The question is which of 13 crystals that contain nitrogen has a minimum direct gap of 4.159 eV, within 0.100 eV. It is answered by calculating the minimum direct gap of the candidates one by one, with WC in GPAW 26.7.0. A different method, r2SCAN, had been used to relax the crystal structures before these calculations were made. The table below gives the known mean atomic mass of all candidates.

| candidate | mean atomic mass (u) |
|---|---|
| GaAlN2 (P-4m2) | 31.2 |
| Sc3Al2InN6 (C2) | 32.3 |
| Sr2ZnN2 (I4/mmm) | 53.7 |
| Al2GaN3 (C222) | 27.6 |
| KCSN (Pbcm) | 24.3 |
| Sr6BiSbN2 (Fm-3m) | 88.4 |
| TaNO (P2_1/c) | 70.3 |
| GaAlN2 (C2/m) | 31.2 |
| Mg4Si3GeN8 (P1) | 22.9 |
| GaAlN2 (Pca2_1) | 31.2 |
| AlIn3N4 (C2/m) | 53.4 |
| MoN2 (P6_3/mmc) | 41.3 |
| YGa3InN5 (Imm2) | 48.3 |

For crystals that contain nitrogen, the mean atomic mass and the minimum direct gap have mostly moved in opposite directions in earlier results: a higher mean atomic mass went with a smaller minimum direct gap. The next candidate is chosen on this basis. The calculation is first made for GaAlN2 (Pca2_1), giving 3.040 eV. The value is too low. The next candidate is therefore Mg4Si3GeN8, whose mean atomic mass of 22.9 u is lower, and 4.069 eV is found for it. This crystal is therefore the one that was looked for, and the search is complete.